Search over 13 crystals of space group R3m for a minimum direct gap of 2.331 eV, to within 0.080 eV. Calculations: HSE03 in the unnamed code, one crystal at a time. Before these runs the structures were relaxed with a different method, PBEsol.

The mean atomic mass of each candidate is already known:

| candidate | mean atomic mass (u) |
|---|---|
| Y2ScInN4 | 49.20 |
| Al2AsP | 39.96 |
| LiHO | 7.98 |
| Si3Ge | 39.22 |
| Ga5As3P2 | 63.53 |
| Si9Ge5 | 43.99 |
| Al5As3P2 | 42.16 |
| InSbAsN | 81.38 |
| In5As3P2 | 86.08 |
| Y2ScGaN4 | 43.56 |
| AlGa4P5 | 46.07 |
| Y2ScAlN4 | 38.22 |
| AlIn4As2P3 | 72.90 |

For crystals of space group R3m, a higher mean atomic mass has mostly gone with a smaller minimum direct gap in earlier results. This guides the choice here.

Began with AlIn4As2P3 and got 1.049 eV.

The value is too low, so the next pick has a lower mean atomic mass. Y2ScInN4, with 49.20 u, gives 2.332 eV.

Match found: this is the crystal that was looked for. Search closed.